Which of the crystals of space group Pmmm that contain gold has the density we want

Which of these 11 crystals of space group Pmmm that contain gold has a density of 13.43 g/cm³, within 0.20 g/cm³? We'll check them one by one, using MACE-MPA-0 in MACE 0.3.16.

The table lists the mean atomic mass for each candidate. We have those numbers already.

```json
[
  {"candidate": "Ta2AuPd", "mean atomic mass (u)": 166.32},
  {"candidate": "LiTa2Au", "mean atomic mass (u)": 141.45},
  {"candidate": "Ce4Cu2AuPd", "mean atomic mass (u)": 123.87},
  {"candidate": "Mn2Ni4AuPd", "mean atomic mass (u)": 81.00},
  {"candidate": "AlCu2Au", "mean atomic mass (u)": 87.76},
  {"candidate": "InCuAu2", "mean atomic mass (u)": 143.08},
  {"candidate": "Ni2AuIr", "mean atomic mass (u)": 126.64},
  {"candidate": "Au3Pd3Ir4", "mean atomic mass (u)": 167.91},
  {"candidate": "Ta2CuAu", "mean atomic mass (u)": 155.60},
  {"candidate": "Fe2Co3Au3", "mean atomic mass (u)": 109.92},
  {"candidate": "Ta2AgAu", "mean atomic mass (u)": 166.69}
]
```

We look at earlier results for crystals of space group Pmmm that contain gold. Those with a higher mean atomic mass mostly show a higher density. So we choose with that in mind.

Let's begin with Au3Pd3Ir4. We get 17.88 g/cm³. Above target. Next is Ce4Cu2AuPd, whose mean atomic mass is lower, at 123.87 u. We get 9.55 g/cm³. Draw a straight line through the last two results. Target at a mean atomic mass of about 144.38 u. So we take InCuAu2, whose mean atomic mass is 143.08 u. That gives 13.57 g/cm³. That matches 13.43 g/cm³. This is the one. It took three runs.